Aim: among 14 films with (0001) faces, find one with an ionisation energy of 2.636 eV, within 0.200 eV. Candidates are calculated one by one with HSE06@PBE in GPAW. The crystal structures were relaxed beforehand with PBEsol. Candidates and their band gap from prior calculations:

```
candidate       crystal structure                               film  band gap (eV)
Si(0001)                 P6_3/mmc                    9.5 Å, H-capped            1.5
Al2O3(0001)                     –             9 Å, Al at the surface            6.5
Si3Br(0001)                     –  10 Å, H-capped, Br at the surface            1.3
Rb3Sb(0001)              P6_3/mmc                              5.6 Å            0.8
CaCd2Sb2(0001)                  –             8 Å, Cd at the surface            1.4
Lu2S3(0001)                  R-3c                             12.0 Å            3.3
K3Sb(0001)               P6_3/mmc                             21.4 Å            1.0
La2O3(0001)                 P-3m1                             12.1 Å            5.6
YIn3O6(0001)                    –             10 Å, Y at the surface            3.3
SnO2(0001)                 P3_121                             12.5 Å            3.1
Sn3N4(0001)                P6_3/m                              6.9 Å            0.8
Bi2O3(0001)                  R-3c                              6.9 Å            3.2
Ga3NO3(0001)               P6_3/m                              7.8 Å            2.1
YOF(0001)                    R-3m                              6.3 Å            6.2
```

Guide for the search: in films with (0001) faces, earlier results pair a larger band gap mostly with a higher ionisation energy.

For Si(0001), calculated first, the result is 4.945 eV. A smaller band gap should lower the result. Candidate Rb3Sb(0001) (0.8 eV) gives 2.403 eV. Since the value is below the target, Si3Br(0001) follows, with its larger band gap of 1.3 eV. It gives 5.465 eV. The result is too high. The next candidate is K3Sb(0001), with a smaller band gap of 1.0 eV. It gives 2.723 eV. This crystal meets the target within tolerance, found after four runs. End of search.